The question here is which of 15 crystals of space group Fm-3m has an elastic constant C44 of 52.1 GPa, to within 5.0 GPa. We calculate the elastic constant C44 for one candidate at a time with PBEsol in VASP.

Earlier calculations give the following volumes per atom for the candidates.

```
candidate  volume per atom (Å³)
Cs2NaInF6                 17.45
Li3Bi                     18.34
KSbF6                     23.15
Cs2MnF6                   19.37
Ba2NaBrO6                 13.55
InW3                      16.63
Ba2YBiO6                  15.71
Cs2VPbBr6                 33.85
FeW3                      14.61
Ca2SiGeO6                  9.77
Tl2SnF6                   17.86
Sr6ZrO8                   17.14
Ba2CoWO6                  12.90
Cs2WCl6                   28.89
Zn6Mo                     15.59
```

Previous results for crystals of space group Fm-3m point to a trend: a larger volume per atom mostly comes with a lower elastic constant C44. The search follows this trend.

The search begins with Tl2SnF6, giving 5.7 GPa. Too low, then, so we look for a smaller volume per atom and pick Ba2CoWO6 (12.90 Å³). The result is 85.7 GPa. The last two results, taken on a straight line, reach the target at a volume per atom of approximately 14.98 Å³. The candidate closest to this value is FeW3 (14.61 Å³), for which the result is 139.9 GPa. For FeW3, the result moves away from the target, which the rule of thumb did not lead us to expect. Other factors besides the volume per atom must play a part, so the search goes on. Since the value is too high, a crystal with a larger volume per atom comes next. That is Cs2NaInF6, at 17.45 Å³, and it yields 21.8 GPa. From a straight line through the last two results, the volume per atom we want is about 16.72 Å³. The nearest remaining candidate is InW3 (16.63 Å³), giving 138.5 GPa. The result is too high. Choosing a larger volume per atom, we take Sr6ZrO8, whose volume per atom is 17.14 Å³, and get 55.8 GPa. This crystal is the one sought, which ends the search after six runs.